## Searching among crystals of three elements for a target formation energy

To find a crystal with a formation energy of -0.8317 eV/atom, within 0.0700 eV/atom, among 15 crystals of three elements, the candidates are calculated successively with LDA in VASP 6.6.1.

The candidates, together with their mean nearest-neighbour distances from earlier calculations, are listed below.

| candidate | mean nearest-neighbour distance (Å) |
|---|---|
| Nb2CN (Pmm2) | 2.23 |
| Al2GaAs3 (Imm2) | 2.44 |
| Li2AgBi (Pm-3m) | 2.77 |
| Ta2GaMo (Heusler) | 2.75 |
| In2Ni3Au (P6/mmm) | 2.55 |
| AlCuPt2 (P4/mmm) | 2.62 |
| HfTiO4 (I4_1md) | 1.95 |
| TiIr3O8 (C2/m) | 1.95 |
| TiV2B6 (R-3m) | 1.91 |
| RuBiO3 (cubic perovskite) | 2.11 |
| TaW2Mo2 (I4/mmm) | 2.71 |
| MgIrAs2 (R3m) | 2.39 |
| CsNa5S6 (Amm2) | 2.49 |
| HgCdTe2 (P3m1) | 2.79 |
| VMo3N4 (P-3m1) | 2.11 |

Earlier results for crystals of three elements show that those with a larger mean nearest-neighbour distance mostly have a higher formation energy, and this guides the choice of candidates.

In2Ni3Au is calculated first and gives -0.0613 eV/atom.

This result is too high, so a crystal with a smaller mean nearest-neighbour distance is taken next: Nb2CN, with a mean nearest-neighbour distance of 2.23 Å. It gives -0.8343 eV/atom.

Accordingly, this is the crystal that was looked for, and no further candidates need be examined.